The task is to pick from 10 crystals that contain magnesium the one whose volume per atom comes within 0.8 Å³ of 10.0 Å³. Calculations with PBEsol in VASP are run for one candidate at a time. Before any calculation, the mean atomic mass of all candidates is known. It is listed below.

```
candidate	structure	mean atomic mass (u)
MgAs2C	P-4m2	46.5
CsMg3	Pmm2	51.5
MgPbS3	cubic perovskite	65.5
MgGaF5	Immm	27.0
Y3Mg	Fm-3m	72.8
MgGaF5	P2/m	27.0
Mg2GeSe3	P-3m1	59.7
Mg2ZnO3	P-3m1	27.0
CaMgF4	F-43m	23.4
MgO	P-1	20.2
```

To guide the choice, we use what earlier results for crystals that contain magnesium show, namely that a higher mean atomic mass usually comes with a larger volume per atom.

The search opens with MgGaF5 (P2/m), whose volume per atom is 11.9 Å³. Since the result is too high, we choose CaMgF4, whose mean atomic mass of 23.4 u is lower. The calculation gives 11.8 Å³. We are above the target and therefore move to a lower mean atomic mass. For MgO, at 20.2 u, we find 9.4 Å³. This crystal is therefore the one we were looking for.